This section identifies which of 9 crystals of space group Immm has a band gap of 2.664 eV, within 0.080 eV. The band gap is calculated for one candidate at a time with HSE03 in VASP. A relaxation with PBE preceded these calculations and supplied the crystal structures.

The candidates and their previously known mean atomic mass are as follows.

| candidate | mean atomic mass (u) |
|---|---|
| Ce2ZrO6 | 51.9 |
| La3Sn2N3O4 | 63.3 |
| La3Ti2N3O4 | 51.5 |
| Pb3TeSe2 | 151.2 |
| HfTiSi2O8 | 34.2 |
| La3Ge2N3O4 | 55.7 |
| TiSi3O8 | 21.7 |
| Ti3SiO8 | 25.0 |
| La3Si2N3O4 | 48.2 |

For crystals of space group Immm, previous results show a smaller band gap in most cases where the mean atomic mass is higher. This relation directs the search.

Calculated first, La3Sn2N3O4 has a band gap of 1.952 eV.

A result below the target calls for a crystal with a lower mean atomic mass. The next candidate, HfTiSi2O8 (34.2 u), gives 2.684 eV.

This crystal thus meets the target of 2.664 eV within the tolerance and ends the search after two runs.